The question considered here is the pressure at which AgCl (rock salt) attains a mean nearest-neighbour distance of 2.73 Å, with a tolerance of 0.01 Å. Calculations with PET-OMat-S, carried out in UPET, are used to answer it. Calculations are available only at 0, 1, 2 and 4 GPa.

A first calculation at 0 GPa yields 2.80 Å. The value obtained so far is too high. Since pressure usually brings the atoms closer together, the next setting is 2 GPa, which gives 2.76 Å. On a linear estimate from the last two points, the target would be met at about 3.5 GPa. A run at 4 GPa, the nearest setting available, gives 2.73 Å. The value is thus close enough to the target of 2.73 Å, and the search concludes.